Searching films with (110) faces for a given electron affinity

We search 11 films with (110) faces for an electron affinity of 4.399 eV, allowing 0.070 eV. The candidates are calculated one after another with LDA, using GPAW 26.7.0.

We begin from earlier calculations, which give the following band gap for the candidates.

| candidate | crystal structure | film | band gap (eV) |
|---|---|---|---|
| Pb2SeS(110) | P4/mmm | 6.0 Å | 1.3 |
| ZnSe(110) | zinc blende | 9.8 Å | 1.8 |
| Na2S(110) | antifluorite | 11.3 Å | 2.2 |
| InCuTe2(110) | I-42d | 4.3 Å | 0.9 |
| K2Se3(110) | Cmc2_1 | 12.0 Å | 0.9 |
| PbTe(110) | rock salt | 4.5 Å | 0.9 |
| SrO(110) | rock salt | 9.0 Å | 1.7 |
| Sb4Te5Se(110) | C2/m | 14.2 Å | 0.2 |
| CsSc3Au2Te6(110) | C2/m | 4.0 Å | 0.8 |
| Sc2Si2O7(110) | C2/m | 10.1 Å | 4.3 |
| InP(110) | – | 12 Å, P at the surface | 1.0 |

Earlier results for films with (110) faces show that those with a larger band gap mostly have a smaller electron affinity. This guides the choice.

The search starts with InP(110), which gives 4.300 eV. The value falls short of the target, which points to a crystal with a smaller band gap. InCuTe2(110) has 0.9 eV, and its calculation gives 4.075 eV. Contrary to expectation, the result for InCuTe2(110) lies further from the target. The band gap is only a rough guide, and we continue. Since the value is too low, we choose Sb4Te5Se(110), whose band gap is smaller, at 0.2 eV. Its result is 4.768 eV. The linear estimate from the last two results is a band gap of about 0.6 eV. Of the crystals left, CsSc3Au2Te6(110), at 0.8 eV, is nearest, and it gives 4.395 eV. Since this result lies within the tolerance, this crystal is the one sought.